For Si4Ge2SnC3 (Imm2), find the biaxial strain in the (100) plane that gives a volume per atom of 16.30 Å³, within 0.03 Å³. Method rev-vdW-DF2, program VASP. The settings are limited to -1, -0.5, 0, +0.5 and +1 %.

Beginning at 0 %: 16.18 Å³. So far the value is too low. It is known that stretching a crystal usually gives it more volume, so the next run uses +0.5 % and gives 16.31 Å³. That meets the target of 16.30 Å³ within tolerance after two runs. Search complete.